Calculations with rev-vdW-DF2 in CP2K 2026.2 are used to identify which of 12 crystals that contain niobium has a formation energy of −1.13 eV/atom, within 0.05 eV/atom. The candidates are treated one at a time. Values of the mean nearest-neighbour distance, known from earlier calculations, are tabulated below for all candidates.

| candidate | structure | mean nearest-neighbour distance (Å) |
|---|---|---|
| Ti2NbN3 | Pmmn | 2.1194 |
| TaNbN2 | P-6m2 | 2.2213 |
| Nb2ReWS8 | Pmm2 | 2.4237 |
| NbSeS | P6_3mc | 2.5320 |
| NbVW2Si5 | Cm | 2.6361 |
| Nb2MoSnSe8 | Pmm2 | 2.6084 |
| ScNb2InSe4S4 | Cm | 2.5168 |
| NbSi3SnC3 | P3m1 | 2.0349 |
| Li2TaNbS6 | Pmc2_1 | 2.4099 |
| NbW3Se8 | P-6m2 | 2.5694 |
| NbReSe3S | P3m1 | 2.5328 |
| Nb3Ir | Pm-3n | 2.6537 |

The choice is guided by earlier results for crystals that contain niobium, in which those with a larger mean nearest-neighbour distance mostly also have a higher formation energy.

1. The first crystal calculated is NbW3Se8, with the result −0.60 eV/atom.
2. Since the value is too high, a candidate with a smaller mean nearest-neighbour distance follows, namely Li2TaNbS6 with 2.4099 Å. The calculation gives −1.21 eV/atom.
3. A straight line through the last two results puts the target at a mean nearest-neighbour distance of about 2.4308 Å. Nb2ReWS8 comes nearest among those left, at 2.4237 Å. It gives −1.10 eV/atom.

The result matches the target of −1.13 eV/atom, so this is the crystal that was looked for.